This search looks for a volume per atom of 12.32 Å³, within 0.80 Å³, among 13 crystals that contain silicon. Each candidate is calculated in turn with PBE in the unnamed code.

The mean atomic mass is already known for every candidate, as listed below.

| candidate | mean atomic mass (u) |
|---|---|
| ZrAl3Si3 (Pm-3m) | 36.63 |
| Si3F (P6_3/m) | 25.81 |
| Al3Si2B (P6/mmm) | 24.65 |
| SiB6 (P6/mmm) | 13.28 |
| Mg2Si3N3 (R-3m) | 21.86 |
| Lu2Si3P (P4/mmm) | 77.53 |
| HfSiO4 (Cmmm) | 45.10 |
| Si3Bi2Te2 (I4/mmm) | 108.20 |
| SiGe2 (Imma) | 57.78 |
| Si3Br2 (P4/mbm) | 48.81 |
| CoSi2 (Fm-3m) | 38.37 |
| Si4Br3 (P-3m1) | 50.29 |
| Si5As3 (Im-3m) | 45.65 |

Earlier results for crystals that contain silicon show that a higher mean atomic mass mostly goes with a larger volume per atom. This trend guides the choice of candidates.

1. We compute SiGe2 first and obtain 22.57 Å³.
2. The result is too high. We therefore pick a crystal with a lower mean atomic mass: Al3Si2B, at 24.65 u. It gives 17.42 Å³.
3. This exceeds the target. The next candidate has a lower mean atomic mass. We choose SiB6, with 13.28 u, which yields 11.53 Å³.

The target, 12.32 Å³, is thus met by this crystal. In total the search took three runs.